We calculate the minimum direct gap of 14 crystals of three elements with r2SCAN in the unnamed code, one candidate at a time, until one comes within 0.20 eV of 5.10 eV.

Each candidate's mean nearest-neighbour distance is known from previous calculations and is listed below.

| candidate | structure | mean nearest-neighbour distance (Å) |
|---|---|---|
| CdPb4Te5 | I4/m | 3.13 |
| K2HF | P4/mmm | 2.72 |
| B2PN | P-4m2 | 1.74 |
| HfSF2 | P4/mmm | 2.15 |
| NaBF4 | Cmcm | 1.55 |
| Ga5SbAs4 | Imm2 | 2.47 |
| Sc2Si2O7 | P2_1/m | 1.69 |
| AgBSe2 | I-42d | 2.23 |
| Zn6TeS5 | C2 | 2.36 |
| ZnSiO3 | Imm2 | 1.83 |
| YScO3 | R-3 | 2.11 |
| LiCoO2 | R-3m | 1.96 |
| SrCd2As2 | P-3m1 | 2.82 |
| KNbO3 | R-3 | 2.06 |

Among crystals of three elements, a larger mean nearest-neighbour distance has mostly gone with a smaller minimum direct gap in earlier results, and the search uses this to choose candidates. We start with AgBSe2, which gives 2.14 eV. That is too low, so we move to a crystal with a smaller mean nearest-neighbour distance: Sc2Si2O7, at 1.69 Å. It gives 5.14 eV. The result lies within the tolerance, which makes this crystal the answer.